The task: among 10 crystals that contain tin, find one with a longitudinal speed of sound of 10.04 km/s, within 0.30 km/s. Each candidate is calculated in turn with PBE in VASP.

Each candidate has a known volume per atom. These values come from earlier calculations and are listed below.

```
candidate	structure	volume per atom (Å³)
CsKSnH6O6	R3	12.3
MgZnSn2O6	R3	11.8
GeSnS2	R3m	23.1
SnPbBi2O6	R-3	17.1
Cd2SnSeS2	P3m1	28.5
Si5SnC6	P3m1	11.4
SiSn	R-3m	27.8
Sr2ZrSnO6	P4/mmm	14.2
Si5SnC6	P31m	11.3
Si10GeSn	Cm	21.8
```

The choice is guided by earlier results. In crystals that contain tin, a larger volume per atom mostly comes with a lower longitudinal speed of sound.

First up: SnPbBi2O6, with a longitudinal speed of sound of 3.54 km/s. Below target, so the search turns to a smaller volume per atom. Si5SnC6 (P31m) has 11.3 Å³ and gives 10.07 km/s. It meets the tolerance. This crystal is the answer, found after two runs.